### Looking through crystals of space group C2 for the target band gap

Task: among 9 crystals of space group C2, locate one whose band gap lies within 0.200 eV of 3.935 eV. Each candidate gets its own HSE06@PBE calculation in GPAW. The structures come from an earlier relaxation with PBEsol, a different method from the one used here.

The mean atomic mass is already known for every candidate:

```
candidate  mean atomic mass (u)
Ge3CO8                       30
Pb2CO6                       58
MgCdAs2O7                    36
Al5Ga2As7                    57
Hf2SiGeO8                    49
Sn3CO8                       41
B3SbO6                       25
HfSiGe2O8                    40
Si3CO8                       19
```

Earlier results for crystals of space group C2 show that those with a higher mean atomic mass mostly have a smaller band gap. This guides the choice of candidates. We start with B3SbO6 and get 5.236 eV. Since the value is too high, we try MgCdAs2O7, which has a higher mean atomic mass (36 u). Result: 4.061 eV. This crystal is the one the search looks for, so it stops here.